Calculations with rev-vdW-DF2 in VASP 6.6.1 are used to search 13 crystals that contain zinc for an effective electron mass of 0.18 mₑ, within 0.03 mₑ. One candidate is calculated at a time. The following table summarises the band gap of the candidates, taken from earlier calculations.

```
candidate         band gap (eV)
ZnCl2 (R-3m)               4.02
ZnHgS2 (P-3m1)             0.44
ZnGeO2 (Cmc2_1)            1.31
ZnCdSn2O4 (Imm2)           0.96
Mg3ZnI8 (P-3m1)            2.10
Zn5Ge3O8 (Cm)              0.39
MnZnBr4 (P2/m)             1.28
MgZn3I8 (P-3m1)            1.85
Zn4SnTeSe4 (R3m)           0.50
Zn3PbO4 (R3m)              0.94
ZnPbSeS (P6_3mc)           0.57
ZnSnO2 (Cmc2_1)            0.77
ZnSn7S8 (Cm)               0.60
```

Within crystals that contain zinc, earlier results show a larger effective electron mass for most of those with a larger band gap. This serves as a guide in choosing among the candidates.

Starting with Mg3ZnI8, the calculation yields an effective electron mass of 0.54 mₑ. To lower the result, the next crystal has a smaller band gap: Zn3PbO4, at 0.94 eV. Its calculation gives 0.17 mₑ. The crystal sought has thus been found after two runs.